# Determination of the pressure that yields a target Poisson's ratio in LaC2 (I4/mmm)

Using VASP at the PBEsol level, we search for the pressure at which the Poisson's ratio of LaC2 (I4/mmm) equals 0.352 within 0.001. Runs could be performed exclusively at 0, 2.5, 5, 7.5 and 10 GPa, and no intermediate settings were considered.

The search starts at 0 GPa and returns 0.332. A result that is too low at the outermost setting leaves only one direction open. The subsequent run therefore used 2.5 GPa, for which the value was 0.339. The straight line through the preceding two runs meets the target at roughly 7.1 GPa. At the nearest available setting, 7.5 GPa, the result is 0.352. This falls within the tolerance, and the search is accordingly concluded.